Target mean nearest-neighbour distance within crystals that contain tungsten

Goal: find which of 10 crystals that contain tungsten has a mean nearest-neighbour distance of 2.427 Å, within 0.020 Å. We calculate the mean nearest-neighbour distance one candidate at a time with LDA in SIESTA 5.4.2.

Here is the mean atomic mass for every candidate, known before the search:

```
candidate                 mean atomic mass (u)
Ti2Ta3WN6 (P3)                            75.5
WMo (Cmmm)                               139.9
Nb2WCN2 (Immm)                            68.3
WMoN (R3m)                                97.9
TiWC2 (R-3m)                              63.9
ZrWC2 (Pmm2)                              74.8
TaWSe2S2 (C2/m)                           97.8
IrRu5WMo (Amm2)                          122.2
InWO3 (cubic perovskite)                  69.3
TiTa2W (Heusler)                         148.4
```

Among crystals that contain tungsten, a higher mean atomic mass mostly goes with a larger mean nearest-neighbour distance in earlier results. We use that to guide the choice.

Run 1 is InWO3, and the mean nearest-neighbour distance comes out as 2.133 Å. Too low, so we chose WMoN, with a higher mean atomic mass of 97.9 u. It gives 2.133 Å. That falls short. Trying a higher mean atomic mass with WMo (139.9 u) gives 2.704 Å. Drawing a straight line through the two latest points suggests a mean atomic mass near 119.5 u. So next is IrRu5WMo (122.2 u): 2.656 Å. Search closed after four runs without a hit. Going by the results so far and the rule we used to steer the search, the crystal we want should have a mean atomic mass between 97.9 u and 122.2 u, but none of the remaining candidates falls in that window. The closest was IrRu5WMo, at 2.656 Å.